I sought, among 11 bismuth-doped crystals, a crystal with a change in volume per atom of 4.232 % within 0.100 %. The change in volume per atom was computed with PBE in VASP 6.6.1, one candidate at a time. Earlier calculations provide the distance to the site's neighbours of every candidate, and I collect them here.

| candidate | crystal structure | defect | mean distance to neighbours (Å) |
|---|---|---|---|
| Si3GeC2 | I-4m2 | Bi-doped, cell of 30 atoms | 2.459 |
| ZrAs2 | Pnma | Bi-doped, cell of 24 atoms | 2.996 |
| MgZnO2 | P3m1 | Bi-doped, cell of 36 atoms | 2.263 |
| S | P3_221 | Bi-doped, cell of 27 atoms | 2.565 |
| ZnHgTeS | R3m | Bi-doped, cell of 28 atoms | 2.733 |
| HgCdTe2 | P-4m2 | Bi-doped, cell of 32 atoms | 3.067 |
| Hf2TiNbN4 | P2/m | Bi-doped, cell of 32 atoms | 2.350 |
| Mg2SiSnN4 | I-4 | Bi-doped, cell of 32 atoms | 2.385 |
| Si2Ge2C | R3m | Bi-doped, cell of 30 atoms | 2.678 |
| Au5Sn | R32 | Bi-doped, cell of 24 atoms | 3.057 |
| SrSnN2 | P4/nmm | Bi-doped, cell of 32 atoms | 2.282 |

Earlier results for bismuth-doped crystals show that those with a larger distance to the site's neighbours mostly have a smaller change in volume per atom. I use this to guide the choice of the next candidate.

The first candidate is Bi-doped S, with a change in volume per atom of 1.940 %.

The result is below the target. Moving to a smaller distance to the site's neighbours, I took Bi-doped SrSnN2, at 2.282 Å, which gives 1.960 %.

As the value is too low, I went on to Bi-doped MgZnO2, whose distance to the site's neighbours of 2.263 Å is smaller. The calculation gives 4.247 %.

That matches the target of 4.232 %, and the search among the crystals is complete.